# Matching a target work function within films that contain iridium

Among 15 films that contain iridium we look for a crystal whose work function is 6.16 eV to within 0.04 eV. Each candidate is calculated separately with r2SCAN, using the unnamed code.

The mean nearest-neighbour distance of each candidate is known from earlier calculations and is listed below.

```
candidate,crystal structure,film,mean nearest-neighbour distance (Å)
Au2PtIr(11-20),P-6m2,4.1 Å,2.6065
In2Ir(110),antifluorite,11.2 Å,2.7120
Zn5Ga5Cu3Ag2Ir5(100),–,"10 Å, Ag at the surface",2.5796
YIr2Si2(100),I4/mmm,10.0 Å,2.4920
LaIrGe3(100),I4mm,4.5 Å,2.6071
Ir3Si2C(100),–,"8 Å, C at the surface",2.1944
Al2CuIr(110),Cmme,4.3 Å,2.4887
TiIrO4(010),Cmmm,6.4 Å,1.9025
IrRu2(100),Immm,5.4 Å,2.5349
NiIrSn4(101),P4/mmm,14.5 Å,2.6859
CoNi2IrSi4(010),–,"12 Å, Ir at the surface",2.2690
AlIr3Si2(100),–,"8 Å, Al at the surface",2.4090
Co3Ni5Ir2Si20(11-20),–,"9 Å, Ir at the surface",2.3043
ZnGaCuIr(100),I-4m2,7.6 Å,2.5120
Lu4Zn2CuIr(10-10),R-3m,5.5 Å,2.7699
```

For films that contain iridium, earlier results suggest that a larger mean nearest-neighbour distance usually comes with a smaller work function, so the choice follows that trend.

The first candidate is IrRu2(100). Its work function comes out as 4.79 eV.

This is too low, so a crystal with a smaller mean nearest-neighbour distance is taken next: TiIrO4(010), with 1.9025 Å. It gives 6.17 eV.

This matches the target of 6.16 eV within the tolerance. The crystal sought has been found.